The aim is to find which of 11 crystals of space group P6_3mc has a mean nearest-neighbour distance of 1.9356 Å, to within 0.0090 Å. The mean nearest-neighbour distance is calculated for one candidate at a time with SCAN in VASP.

For each candidate, the mean atomic mass is available in advance, as follows.

```json
[
  {"candidate": "ZrSiC2", "mean atomic mass (u)": 35.8},
  {"candidate": "TaSiC2", "mean atomic mass (u)": 58.3},
  {"candidate": "KSnAs", "mean atomic mass (u)": 77.6},
  {"candidate": "HfC", "mean atomic mass (u)": 95.3},
  {"candidate": "WC", "mean atomic mass (u)": 97.9},
  {"candidate": "TiSiC2", "mean atomic mass (u)": 25.0},
  {"candidate": "TaC", "mean atomic mass (u)": 96.5},
  {"candidate": "WSiC2", "mean atomic mass (u)": 59.0},
  {"candidate": "NbSiC2", "mean atomic mass (u)": 36.3},
  {"candidate": "SiC", "mean atomic mass (u)": 20.0},
  {"candidate": "HfSiC2", "mean atomic mass (u)": 57.6}
]
```

Earlier results for crystals of space group P6_3mc show that those with a higher mean atomic mass mostly have a larger mean nearest-neighbour distance, and this guides the choice of candidates.

First to be calculated is KSnAs, with a mean nearest-neighbour distance of 2.9183 Å. Since the result is above the target, SiC is chosen next for its lower mean atomic mass of 20.0 u. Its result is 1.8818 Å. Linear estimate from the last two results: mean atomic mass about 23.0 u. Closest remaining candidate: TiSiC2, at 25.0 u. Result: 1.9279 Å. This is the crystal that was sought, and the search ends here.